On the choice of biaxial strain in the (100) plane that gives Bi2SeO2 (I4/mmm) a desired band gap

Calculations with PBEsol in VASP are used to determine the biaxial strain in the (100) plane at which Bi2SeO2 (I4/mmm) attains a band gap of 0.176 eV, to within 0.010 eV. The calculations, however, can be carried out only at the settings 0, +1, +2 and +3 %, and the answer must therefore be sought among these values.

The first run, at 0 %, gives 0.432 eV. The search began at an end of the available settings, where the result proved too high. With every remaining option on the opposite side, the natural next step was +2 %, and it produced 0.261 eV. On a linear estimate based on the last two runs the target lies at roughly +3.0 %. Of the settings available, +3 % comes closest, and there the result is 0.169 eV. This lies within the tolerance, and the search ends here.